Finding a crystal with a given surface energy among films with (11-20) faces

Using VASP 6.6.1 with LDA, we calculate the surface energy of 13 films with (11-20) faces one at a time, until one reaches 1.49 J/m² within 0.09 J/m². Known values of the mean nearest-neighbour distance, taken from earlier calculations, are given for all candidates in the table.

| candidate | crystal structure | film | mean nearest-neighbour distance (Å) |
|---|---|---|---|
| ZnSiN2(11-20) | R3m | 7.6 Å | 1.749 |
| MgB2(11-20) | P6/mmm | 6.1 Å | 1.880 |
| IrMo(11-20) | WC type | 8.2 Å | 2.589 |
| CdPbTeSe(11-20) | R3m | 6.4 Å | 2.719 |
| Mg4Se3S(11-20) | R3m | 6.2 Å | 2.449 |
| ZnCu3(11-20) | R-3m | 3.8 Å | 2.413 |
| CoAg(11-20) | WC type | 9.2 Å | 2.417 |
| InSb(11-20) | wurtzite | 11.4 Å | 2.781 |
| LiGaO2(11-20) | R-3m | 5.8 Å | 1.895 |
| Ga3SbAsP(11-20) | P3m1 | 6.0 Å | 2.410 |
| MgGaInO4(11-20) | R3m | 6.6 Å | 1.932 |
| MgAl2(11-20) | P-3m1 | 7.4 Å | 2.786 |
| Li2ZrMoO6(11-20) | R-3 | 7.6 Å | 1.862 |

The choice is guided by earlier results for films with (11-20) faces: where the mean nearest-neighbour distance is larger, the surface energy is mostly lower. We start with CoAg(11-20), which gives 1.32 J/m². Below target, so we choose a smaller mean nearest-neighbour distance. Ga3SbAsP(11-20) (2.410 Å) gives 0.75 J/m². The result of Ga3SbAsP(11-20) moved away from the target, against the rule of thumb, so mean nearest-neighbour distance is not all that counts. The search continues. Since the result falls short, the next pick has a smaller mean nearest-neighbour distance: MgGaInO4(11-20) at 1.932 Å, yielding 1.40 J/m². The search is therefore over: this crystal meets 1.49 J/m².